For SiGeN2O (Cm), which strain along [010] under uniaxial stress brings the minimum direct gap to 4.777 eV, within 0.010 eV? We calculate it with HSE06@PBE, using GPAW. The crystal structures were relaxed beforehand with PBE, a different method from the one used here. Only 0, +1, +2 and +3 % are possible settings for a run here.

The first run, at 0 %, gives 4.927 eV. The first run used an end of the available range and gave a value above the target. Only settings on one side remain, so +1 % is run next. It gives 4.857 eV. From the last two runs, a straight line gives about +2.1 %. Closest available is +2 %, which gives 4.777 eV. That lands within the tolerance around the target 4.777 eV, and we stop.

All the runs so far appear below, from first to last.

| strain (%) | minimum direct gap (eV) |
|---|---|
| 0 | 4.927 |
| 1 | 4.857 |
| 2 | 4.777 |